The minimum direct gap of Hg3SeS2 (P3m1) was to be brought to 0.56 eV, within 0.01 eV, by choosing the pressure. Each run used PBE0 in VASP 6.6.1. Before these calculations, the structures were relaxed with PBE. Runs were possible only at 0, 2, 4 and 6 GPa.

A first calculation at 0 GPa returned 0.64 eV.

An initial value above the target, obtained at the limit of the range, left settings on only one side to try. Next was 2 GPa: 0.59 eV.

The last two results, joined by a straight line, pointed to about 3.2 GPa. The nearest setting was 4 GPa, which gave 0.55 eV.

This was close enough to 0.56 eV to end the search. In total it took three runs.